At which strain along [001] under uniaxial stress does the Fermi velocity of TiSi (Cmmm) reach 4.245 ×10⁵ m/s, within 0.008 ×10⁵ m/s? I answer this question with PBE calculations in GPAW 26.7.0. I can only run the calculation at the following settings: -2.4, -1.6, -0.8 and 0 %.

At -2.4 % the calculation gives 4.120 ×10⁵ m/s.
At the extreme setting I started from, the result was too low. With just one direction left open, -0.8 % is next, and it gives 4.246 ×10⁵ m/s.
The result is close enough to the target, so I end the search after two runs.